We now seek, among 10 crystals that contain nitrogen, a crystal with a density of 12.3 g/cm³, allowing 0.5 g/cm³. The density is obtained with optB88-vdW in VASP for one candidate after another.

The table below gives the mean atomic mass of each candidate, which is known beforehand.

<table>
<tr><th>candidate</th><th>structure</th><th>mean atomic mass (u)</th></tr>
<tr><td>AlB2N3</td><td>Cmc2_1</td><td>15.10</td></tr>
<tr><td>TiNbN2</td><td>P4/mmm</td><td>42.20</td></tr>
<tr><td>B2AsN</td><td>P-6m2</td><td>27.64</td></tr>
<tr><td>TaN</td><td>WC type</td><td>97.48</td></tr>
<tr><td>Zr2HfN3</td><td>I4/mmm</td><td>67.16</td></tr>
<tr><td>TaCrN2</td><td>P4/mmm</td><td>65.24</td></tr>
<tr><td>Hf2CN</td><td>P4/mmm</td><td>95.75</td></tr>
<tr><td>Hf4TiN5</td><td>R-3m</td><td>83.19</td></tr>
<tr><td>Ta3W3N4</td><td>P4mm</td><td>115.04</td></tr>
<tr><td>TaN</td><td>zinc blende</td><td>97.48</td></tr>
</table>

The choice is guided by what earlier results show for crystals that contain nitrogen: a higher mean atomic mass usually comes with a higher density. First we calculate TaN (WC type), which gives 14.8 g/cm³. This is too high, so the next candidate should have a lower mean atomic mass: Hf4TiN5, with a mean atomic mass of 83.19 u. It gives 12.3 g/cm³. Since the result is within the tolerance, the search has found its crystal.